The aim is to find, among 12 crystals that contain gallium, one whose longitudinal speed of sound comes to 4.9 km/s, within 0.1 km/s. I ran r2SCAN+D3(BJ) in VASP for one candidate at a time.

For all candidates the mean atomic mass was known beforehand, as listed here.

| candidate | mean atomic mass (u) |
|---|---|
| Ga3SbAsP (Imm2) | 72.80 |
| GaSb (zinc blende) | 95.74 |
| Al3GaSb2P2 (P-4m2) | 57.02 |
| AlGaInSb3 (P3m1) | 96.13 |
| GaInAs2 (P3m1) | 83.60 |
| AlGaIn2Sb4 (Pmm2) | 101.67 |
| Al4Ga2Sb3P3 (Pm) | 58.80 |
| GaInSb2 (P3m1) | 107.02 |
| Al3GaSb2As2 (Amm2) | 68.00 |
| Ga3As2P (Imm2) | 65.00 |
| AlGaIn2N4 (P-42m) | 47.80 |
| GaSb (wurtzite) | 95.74 |

Among crystals that contain gallium, the earlier calculations mostly pair a higher mean atomic mass with a lower longitudinal speed of sound. I applied this rule only to crystals that contain gallium when choosing the next candidate.

For the first candidate, AlGaIn2Sb4, I obtained 4.0 km/s. Since the result was too low, the next candidate needed a lower mean atomic mass. I chose GaInAs2, with 83.60 u, and got 4.5 km/s. A straight line through the last two results puts the target at a mean atomic mass of about 69.14 u. Of the candidates left, Al3GaSb2As2 comes nearest with 68.00 u, and it gave 5.2 km/s. The last two results place the target at a mean atomic mass of about 74.69 u on a straight line. Nearest among the remaining crystals is Ga3SbAsP (72.80 u), which gave 4.9 km/s. The value is close enough to 4.9 km/s, so this crystal is the one I wanted, found after four runs.